### Step by step: setting the effective hole mass of AlGaIn2O6 (P-6m2) with the biaxial strain in the (0001) plane

At which biaxial strain in the (0001) plane does the effective hole mass of AlGaIn2O6 (P-6m2) reach 2.00 mₑ? We allow a tolerance of 0.02 mₑ and find the answer with PBE calculations in CP2K. To answer this, we work with a short list of settings: -2.25, -1.5, -0.75 and 0 %. No other settings can be used for the runs.

The first run, at 0 %, gives 1.94 mₑ.
With −0.75 %, the next run gives 2.05 mₑ. We chose this setting because the first run, made at one end of the range, gave a value that was too low, which leaves only the settings on one side.
The search stops here with no match. A straight line between the results for −0.75 % and 0 % reaches 2.00 mₑ at about −0.41 %, but those two neighbouring settings are the nearest we can use, and neither result is within the tolerance. The closer one is −0.75 %, at 2.05 mₑ.